A target maximum zone-centre phonon frequency without LO shift of 283.02 cm⁻¹ for GaSe (single layer), within 0.40 cm⁻¹, is approached by varying the strain along the line at right angles to a shortest lattice vector under uniaxial stress, with each run computed using MACE-MPA-0 in MACE 0.3.16. Runs could be performed at -3, -1.5, 0, +1.5 and +3 % only.

An initial run at +3 % yields 276.78 cm⁻¹.

The value from the first run at an extreme setting was found to be too low, which left settings on one side only. 0 % was taken next and gave 281.03 cm⁻¹.

Linear estimation based on the last two runs gives a setting of about -1.4 %. The run at -1.5 %, the closest available, results in 283.01 cm⁻¹.

The tolerance is therefore satisfied, and the search was completed after three runs.